## Density of VPt2Se6 (C2/m) as a function of biaxial strain in the (001) plane

Problem: at which biaxial strain in the (001) plane does the density of VPt2Se6 (C2/m) reach 8.62 g/cm³, within 0.01 g/cm³? Calculations with PBE+D3(BJ) in VASP answer this. Runs can be carried out at -4.5, -3, -1.5 and 0 % and at no other setting.

At 0 %, the first run yields 8.42 g/cm³. With the value too low, the next setting is chosen on the side indicated by physics: stretching a crystal usually lowers its density. This gives -1.5 %, with the result 8.53 g/cm³. A straight line through the last two runs reaches the target at about -2.7 %. The nearest available setting is -3 %, which gives 8.62 g/cm³. The result lies within the tolerance, and the search stops here, after three runs.